At what biaxial strain in the (100) plane does the mean nearest-neighbour distance of Na2Zn2O3 (P2_1/c) reach 2.053 Å, to within 0.001 Å? We answer this with calculations using PBEsol in SIESTA 5.4.2. Only the settings -3.6, -2.4, -1.2 and 0 % are open to calculation, and no values in between can be tried.

At -2.4 %, the starting point, the result is 2.033 Å. So far the value is too low. Physics gives a clear hint here: stretching a crystal usually moves its atoms apart. Following that hint, we move to 0 % and obtain 2.053 Å. This result lies within the tolerance, which completes the search.